**Selecting crystals that contain zinc by their maximum zone-centre phonon frequency without LO shift: a worked example**

This search goes through 9 crystals that contain zinc to find one with a maximum zone-centre phonon frequency without LO shift of 264.45 cm⁻¹, within 20.00 cm⁻¹. Candidates are calculated one by one with MACE-MPA-0, using MACE 0.3.16. The mean atomic mass is known for all candidates and is given below.

```
candidate   structure  mean atomic mass (u)
MgZnSn2O4        Pmmm                  48.9
SrCaZn5Ni5       Cmm2                  62.3
ZnIn4CuO8       F-43m                  51.2
LaZnAgAs2        P3m1                  92.4
ZnPt           P4/mmm                 130.2
MgZn3S4          P3m1                  43.6
La2ZnSiO6         R-3                  46.7
Zn2Fe6BN       P4/mmm                  49.1
CaHf2ZnO6      P4/mmm                  55.8
```

To decide which candidate to try, we use what is known about crystals that contain zinc. Earlier results show that those with a higher mean atomic mass mostly have a lower maximum zone-centre phonon frequency without LO shift.

We start with CaHf2ZnO6, which gives 799.69 cm⁻¹. This is too high, so the next candidate should have a higher mean atomic mass. We take ZnPt, whose mean atomic mass is 130.2 u. It gives 175.79 cm⁻¹. To raise the result, we choose a lower mean atomic mass. The candidate LaZnAgAs2 (92.4 u) gives 176.64 cm⁻¹. The value is short of the target, so a crystal with a lower mean atomic mass comes next. For SrCaZn5Ni5, with 62.3 u, the result is 241.83 cm⁻¹. No crystal was found. To see why the search stops, compare two facts. First, the results so far and the search rule require a mean atomic mass between 55.8 u and 62.3 u. Second, none of the candidates not yet tried lies in that range. The result nearest to the range was 241.83 cm⁻¹, for SrCaZn5Ni5.